Here the task is to find, among 15 crystals that contain silver, a crystal whose mean nearest-neighbour distance is 2.654 Å, with a tolerance of 0.030 Å. Each candidate is calculated separately with LDA, running VASP.

The table below lists the mean atomic mass of each candidate, which is already known.

```
candidate            mean atomic mass (u)
MnAgPtPb (F-43m)                   141.27
AgInTe2 (I-42d)                    119.47
LaAgTeO (P3m1)                      97.59
Al4Ni2AgRh (P4/mmm)                 54.51
Al8CuAg6Pt (Pmmm)                   70.11
Ni5AgSn2 (Pm)                       79.84
Ag2SiTeO6 (R3)                      46.74
ZnAg (P4/mmm)                       86.62
Ag2HgSiTe4 (I-42m)                 119.35
AgRuO3 (Fd-3m)                      51.39
CdAg (P4/mmm)                      110.14
AgSe (C2/c)                         93.42
CrAgTeSe (R3m)                      91.61
AlAg (P4/nmm)                       67.43
TmAgGe (P-62m)                     116.48
```

I rely on a pattern seen earlier for crystals that contain silver: those with a higher mean atomic mass mostly show a larger mean nearest-neighbour distance. For Ag2SiTeO6, the first candidate, I find 1.915 Å. The value falls short, so I look for a higher mean atomic mass and pick AgInTe2, at 119.47 u. Its result is 2.732 Å. Drawing a straight line through the two latest points, I expect the target at a mean atomic mass of about 112.53 u. I take CdAg, at 110.14 u, the nearest one left, and obtain 2.859 Å. Contrary to what the rule of thumb suggests, CdAg is further from the target than before. The mean atomic mass alone does not settle the matter, so I go on. Since the value lies above the target, I choose a crystal with a lower mean atomic mass. This is ZnAg (86.62 u), which gives 2.669 Å. That meets the target 2.654 Å within the tolerance, so the search ends with this crystal.